Target for Sc3Al2N5 (Immm): mean nearest-neighbour distance of 2.04 Å, tolerance 0.01 Å. The setting varied is shear strain between [100] and [001]. Calculations use LDA in SIESTA 5.4.2. Runs are possible only at 0, +1.5, +3 and +4.5 %.

Starting at 0 %: 2.09 Å. Too high on the first run, which already used an extreme setting. The search can only continue on the opposite side. +3 % gives 2.06 Å.

A straight line through the last two runs reaches the target near +5.0 %. Nearest available setting +4.5 % gives 2.04 Å. This is within tolerance of the target, so the search ends.

For reference, the full sequence of runs is collected in the following table.

```
strain (%)  mean nearest-neighbour distance (Å)
0                                          2.09
3                                          2.06
4.5                                        2.04
```